Tuning the volume per atom of TiS (NiAs type) through the strain along [0001] under uniaxial stress

We search for the strain along [0001] under uniaxial stress that gives TiS (NiAs type) a volume per atom of 14.91 Å³ within 0.01 Å³. The volume per atom is calculated with PBE in VASP. Only the settings -1, -0.5, 0, +0.5 and +1 % are available for calculation.

The first run, at -0.5 %, gives 14.83 Å³. The search has so far given a value that is too low. We used the fact that stretching a crystal usually gives it more volume to choose the next setting. That setting is 0 %. The result is 14.86 Å³. A linear estimate gives about +0.83 %. The nearest setting that can be used is +1 %. It gives 14.91 Å³. The deviation from 14.91 Å³ is within the tolerance. In total, the search took three runs.

The table below summarizes the runs described above in their original sequence.

```
strain (%)	volume per atom (Å³)
-0.5	14.83
0	14.86
1	14.91
```